This entry looks for a band gap of 1.1 eV, to within 0.1 eV, among 17 crystals of space group Cm that contain phosphorus, calculating one candidate at a time with G0W0@PBE in VASP 6.6.1. No relaxation was part of these runs. The structures had already been relaxed with PBEsol. For guidance, the table gives the known mean atomic mass of every candidate.

```
candidate	mean atomic mass (u)
Al4Ga2As5P	54.4
Al3SbAsP	51.4
Al2Ga2SbAsP2	56.5
AlSbP2	52.7
AlGa3AsP3	50.5
Sc2AlGa3P3N3	38.4
AlGa5As2P4	54.1
Al4As3P	45.5
Ga2InP3	57.9
Al3GaP4	34.3
AlGa3As2P2	56.0
KPH2SO3	19.0
Ga4As3P	66.8
Al2GaSbP2	51.2
AlGa2SbP2	58.4
AlGaSbP	62.4
Al3InAs3P	56.4
```

Guiding the choice: in earlier results for crystals of space group Cm that contain phosphorus, those with a higher mean atomic mass mostly had a smaller band gap.

Al4Ga2As5P is calculated first and gives 1.8 eV. Too high. Next is AlGa2SbP2, which has a higher mean atomic mass (58.4 u), giving 1.5 eV. The two most recent results, joined by a straight line, point to a mean atomic mass of roughly 63.7 u. AlGaSbP, with 62.4 u, is the nearest remaining candidate, and its calculation gave 1.2 eV. That matches the target within tolerance, and the search ends with this crystal.